For HfSiSe (P4/nmm), the question is which biaxial strain in the (001) plane yields a mean nearest-neighbour distance of 2.645 Å within 0.004 Å. Calculations with PBEsol, carried out in VASP 6.6.1, provide the answer. No settings other than -2, -1, 0, +1 and +2 % were considered in the runs.

The first run, at +2 %, gives 2.703 Å. The current value is too high, and the physics offers a clear guide here: stretching a crystal usually moves its atoms apart. Following this, the search turns to +1 %, where the value is 2.682 Å. Fitting a straight line to the last two results gives an estimate of about -0.8 %. The nearest available choice is -1 %, where the calculation returns 2.645 Å. That result is close enough to the target, so no further runs are needed. In total the search took three runs.